For ScAlInN3 (P3m1), find the shear strain between [1-100] and [0001] that gives a band gap of 1.27 eV, within 0.01 eV. Method r2SCAN, program VASP. Relaxation of the structures was done earlier, with PBE. Only 0, +1.8, +3.6 and +5.4 % are available as settings.

Start at 0 %, giving 1.43 eV. With the first run at an end of the range and its value too high, only one direction is left. Running +1.8 % gives 1.37 eV. A straight line through the last two runs reaches the target near +4.8 %. The nearest available setting is +5.4 %, which gives 1.27 eV. This is within tolerance, and the search ends after three runs.